### A crystal of specified volume per atom from crystals of space group P-3m1

SevenNet-l3i5 calculations in SevenNet 0.13.0, one candidate at a time, seek a volume per atom of 15.9 Å³ (within 0.2 Å³) among 11 crystals of space group P-3m1.

Already known for all candidates is the mean atomic mass:

```
candidate     mean atomic mass (u)
Ni2Ge3                          67
Ga3Ni2                          65
HfTiVN3                         53
Gd8SeS3O8                       78
AlGa3Cu4O8                      39
NiRu5                           94
Sc2O3                           28
HfTaC2                          96
Zr3Hf3Al6C10                    50
Co2IrSi6                        53
Gd2CF2                          73
```

Among crystals of space group P-3m1, those with a higher mean atomic mass have mostly had a larger volume per atom in earlier results, and the choice of candidates follows this.

The search starts with Co2IrSi6, whose volume per atom comes out as 13.6 Å³. Since the value is too low, the search moves to a higher mean atomic mass: Gd2CF2 (73 u), giving 15.8 Å³. The result is within the tolerance, and this crystal is the one sought.